Question: which biaxial strain in the (001) plane gives Ga2AsP (P-4m2) a volume per atom of 21.01 Å³, to within 0.05 Å³? Runs with Quantum ESPRESSO at the PBEsol level settle it. The possible settings are -3, -2, -1 and 0 %, and no others.

A first calculation at 0 % yields 21.34 Å³.

The value so far is too high. Since stretching a crystal usually gives it more volume, the next setting is -2 %, which gives 20.85 Å³.

A straight line through the last two runs reaches the target near -1.3 %. The nearest available setting, -1 %, gives 21.10 Å³.

Between the neighbouring settings -2 % and -1 % the result passes 21.01 Å³, but neither lies within tolerance. The best available is -1 %, giving 21.10 Å³. A linear estimate places the target at about -1.4 %.